Which of 9 crystals that contain tungsten has a formation energy of -0.4254 eV/atom, within 0.0800 eV/atom? To answer this, the candidates are calculated one at a time with PBEsol in VASP.

The following table gives the mean atomic mass of every candidate. This property is known in advance.

```
candidate         mean atomic mass (u)
W3MoO12 (P4)                        52
WSiO4 (Pmm2)                        46
WMoSi3Ge (Cm)                       73
MgCuW2O8 (P2)                       49
Nb2CrWN4 (Amm2)                     60
Ta2W3 (R-3m)                       183
CoNi2W (F-43m)                      90
TiTaWN3 (Pm)                        76
Hf2Nb2WN5 (Immm)                    80
```

For crystals that contain tungsten, a higher mean atomic mass mostly goes with a higher formation energy. The search uses this as a guide.

The first calculation is for W3MoO12. Its formation energy is -2.1563 eV/atom.

This falls short of the target. The next crystal, Ta2W3, has a higher mean atomic mass of 183 u. Its result is -0.1139 eV/atom.

The result is too high. The next candidate is CoNi2W, with a lower mean atomic mass of 90 u. It gives 0.0551 eV/atom.

Against the rule of thumb, CoNi2W moved the result away from the target. So the mean atomic mass is only a rough guide. The search goes on. We are above the target, so we look for a lower mean atomic mass. The choice falls on WMoSi3Ge, with 73 u, which gives -0.4132 eV/atom.

So this crystal meets the target of -0.4254 eV/atom. The search stops.